This search determines the share of Si replaced by Ge that brings the Grüneisen parameter of SiC (zinc blende) to 0.713, within 0.007. Calculations use PBEsol and are performed in VASP 6.6.1. Runs are available only at the following settings: 0, 25, 50, 75 and 100 %.

Starting at 100 %, the result is 0.843. First run: boundary setting, value too high. Consequently only one direction is open. The next run, with 50 %, returns 0.782.

The last step went in the right direction but not far enough. The next run is at 25 %, further on, and gives 0.746. A straight line through the last two runs reaches the target at about 2 %. The nearest available setting is 0 %, which gives 0.712. This is within the tolerance, and the search ends.